This section determines the biaxial strain in the (0001) plane that gives SiSe2 (P3_121) an in-plane stress of -0.31 GPa, within 0.06 GPa, from PET-OMat-S+D3(BJ) calculations in UPET 0.3.1. The available settings are limited to -1, -0.5, +0.5 and +1 %.

We start at -1 % and obtain -0.63 GPa. We know that more stretching needs more tensile stress. As the present value is too low, the search continues with +0.5 % and obtains 0.36 GPa. A linear estimate from the last two runs places the target near -0.52 %. We run the closest available setting, -0.5 %, and obtain -0.30 GPa. This satisfies the tolerance, and the search concludes.